Using r2SCAN+D3(BJ) in the unnamed code, we search for the strain along [001] under uniaxial stress that gives YSc2Ga2N5 (Imm2) a volume per atom of 11.33 Å³, within 0.01 Å³. Calculations were possible only at -1.6, -0.8, 0, +0.8 and +1.6 %.

The search begins at 0 %, with a result of 11.28 Å³. The value so far is too low. Since stretching a crystal usually gives it more volume, the next setting should lie on the side that corrects this, so we try +1.6 %, which gives 11.38 Å³. The straight line through the last two points meets the target at roughly +0.80 %. At +0.8 %, the closest available setting, the result is 11.33 Å³. With this result inside the tolerance, we can stop the search.

The runs discussed so far are summarised below in the order in which they were performed.

```
strain (%),volume per atom (Å³)
0,11.28
1.6,11.38
0.8,11.33
```